## Searching crystals that contain sodium for a target formation energy

We now ask which of 11 crystals that contain sodium has a formation energy of -0.644 eV/atom, within 0.080 eV/atom, calculating the formation energy for one candidate at a time with MACE-MPA-0 in MACE.

From earlier calculations we already know the mean nearest-neighbour distance of each candidate, as listed in the following table.

\begin{tabular}{lrr}
\hline
candidate & structure & mean nearest-neighbour distance (Å) \\
\hline
NaNbO3 & Amm2 & 2.02 \\
NaLi7O4 & P-43m & 2.05 \\
NaAlTe2 & I4/mcm & 2.87 \\
NaBiO2 & I4\_1/amd & 2.41 \\
KBa2Na3Sn2O8 & P1 & 2.26 \\
NaMg14V & P-6m2 & 3.11 \\
NaAgO & R3m & 2.37 \\
RbNaO2 & Pmmn & 2.09 \\
NaAlSi2O6 & C2/c & 1.73 \\
NaLaSn2O6 & C2/m & 2.07 \\
NaTiSnBiO6 & R3 & 2.08 \\
\hline
\end{tabular}

Among crystals that contain sodium, a larger mean nearest-neighbour distance has mostly gone together with a higher formation energy in earlier results. We use this trend to decide which candidate to try next.

Beginning with NaBiO2, we find a formation energy of -1.483 eV/atom. Since the value is too low, the search turns to a larger mean nearest-neighbour distance, choosing NaAlTe2 (2.87 Å). It gives -0.706 eV/atom. With this result inside the tolerance, we have found the crystal we were looking for.